### Locating the thickness of a film with (0001) faces at which Y2O3 (R-3c) attains a prescribed mean nearest-neighbour distance

For Y2O3 (R-3c), the aim is to find the thickness of a film with (0001) faces at which the mean nearest-neighbour distance comes to 2.1651 Å within 0.0020 Å. Calculations with PET-OMat-S, carried out in UPET, settle the matter. At our disposal are runs at the settings 7.5, 10, 12.5 and 14.9 Å and at no others, and it is within this set that the answer has to be found.

The first run, at 10 Å, gives 2.1755 Å.

Being too high, this calls for a change of setting, but its direction cannot be told from one run. A second run at 12.5 Å gives 2.1907 Å.

As the result has moved away from the target, the search turns back to 7.5 Å, on the other side, where the result is 2.1642 Å.

With this value inside the tolerance, the search comes to an end.

For reference, the table below lists every run discussed so far, arranged in the sequence in which each was made.

| thickness (Å) | mean nearest-neighbour distance (Å) |
|---|---|
| 10 | 2.1755 |
| 12.5 | 2.1907 |
| 7.5 | 2.1642 |